The biaxial strain in the (10-10) plane at which MgO (wurtzite) reaches a desired strain normal to the plane

This search asks which biaxial strain in the (10-10) plane gives MgO (wurtzite) a strain normal to the plane of -1.8 %, to within 0.2 %. Each step is a PBE calculation in VASP 6.6.1. We can compute the crystal only at -2, -1, +1 and +2 %.

The search opens at -1 % with a result of 1.0 %. So far the result is too high, and physics points the way: a crystal that is stretched in a plane usually gets thinner across it. The search therefore tries +2 % and obtains -1.9 %. This result lies close enough to the target of -1.8 %, and the search ends after two runs. To reach precisely -1.8 %, interpolation between the runs suggests a setting of about +1.90 %.